One at a time, 9 crystals of three elements are calculated with PBE+D4 in CP2K until one shows a minimum direct gap of 0.9 eV, within 0.1 eV. Earlier calculations provide the mean nearest-neighbour distance for every candidate, as collected in the following table.

| candidate | structure | mean nearest-neighbour distance (Å) |
|---|---|---|
| CaCdF4 | R-3m | 2.3785 |
| Al2GaAs3 | Imm2 | 2.4579 |
| BiSbS3 | R3m | 2.7542 |
| Ga2AsP | R3m | 2.3854 |
| ZnIn2Se4 | I-42m | 2.5264 |
| MgSiN2 | I-42d | 1.8425 |
| Zn4CdTe5 | I-4m2 | 2.6707 |
| LiGaO2 | P6_3/mmc | 1.8257 |
| CaMg2As2 | P-3m1 | 2.7328 |

Since earlier results for crystals of three elements show a larger mean nearest-neighbour distance mostly going with a smaller minimum direct gap, the candidates are chosen accordingly.

To begin with, Al2GaAs3 is calculated and yields 1.4 eV. With the result above the target, ZnIn2Se4 is chosen for its larger mean nearest-neighbour distance of 2.5264 Å. It gives 0.8 eV. Since this is within the tolerance of the target value, this crystal is the one that was looked for, found after two runs.